**A screen of crystals that contain hafnium for a chosen formation energy**

Using LDA in VASP 6.6.1, we calculate the formation energy of 13 crystals that contain hafnium one by one until a value of -4.0295 eV/atom, within 0.1000 eV/atom, is found. For each candidate, the mean nearest-neighbour distance from earlier calculations is given in the table below.

| candidate | structure | mean nearest-neighbour distance (Å) |
|---|---|---|
| La2HfPbO6 | P2_1/c | 2.154 |
| ZrHfCo4Si4 | Cmmm | 2.330 |
| HfTaNb2N4 | Pmm2 | 2.179 |
| BaSrZrHfO6 | F-43m | 2.221 |
| ZrHfSi2O8 | I-4m2 | 1.703 |
| Hf3TiSe8 | C2/m | 2.551 |
| HfO2 | rutile | 2.060 |
| Zr2HfO6 | Immm | 2.165 |
| HfO2 | Pca2_1 | 2.042 |
| HfTiFe2O6 | R3 | 1.943 |
| Sr2HfNbO6 | I4/m | 2.126 |
| HfPtGe | half-Heusler | 2.626 |
| BaSrHf2O6 | P4/mmm | 2.206 |

Earlier results for crystals that contain hafnium show that those with a larger mean nearest-neighbour distance mostly have a higher formation energy. This tendency guides the choice among the candidates.

1. Starting with Sr2HfNbO6, we obtain a formation energy of -3.5187 eV/atom.
2. This is too high, so a crystal with a smaller mean nearest-neighbour distance comes next: HfO2 (Pca2_1), whose mean nearest-neighbour distance is 2.042 Å. It gives -4.0018 eV/atom.

No further crystals need to be examined, since this one meets the target within the tolerance.